# Finding the biaxial strain in the (001) plane that gives ZrSi4GeN8 (Pm) a chosen band gap

Here we search for one setting. What biaxial strain in the (001) plane brings the band gap of ZrSi4GeN8 (Pm) to 4.20 eV? We accept any result within 0.02 eV. The runs use GPAW 26.7.0 with PBE0@PBE. Keep in mind where the structures come from. They were relaxed earlier with PBE. We can only run the calculation at a fixed set of settings. These are -3.6, -2.4, -1.2 and 0 %.

Run one, at 0 %, gives 4.62 eV. We started at the extreme setting. The value was too high. So we can only move in one direction, and -1.2 % comes next. It gives 4.53 eV.

That step helped, but not enough. We take the next one in the same direction, to -3.6 %. It returns 4.19 eV. That is within the tolerance, so the search ends. For the exact target of 4.20 eV, interpolation between the runs gives about -3.53 %.